At which share of Pd replaced by Cu does the distance to the site's neighbours of NiAgAuPd (Cm) reach 2.7641 Å, within 0.0010 Å? Answered by EAM calculations in LAMMPS. Choice of setting is restricted to 0, 11.11, 16.67 and 25 %.

At 11.11 % the result is 2.7444 Å. The result is too low. To find the direction, a run at 0 % follows: 2.7645 Å.

This is within tolerance, and the search ends after two runs. Interpolated between the runs, the setting for exactly 2.7641 Å is about 0.22 %.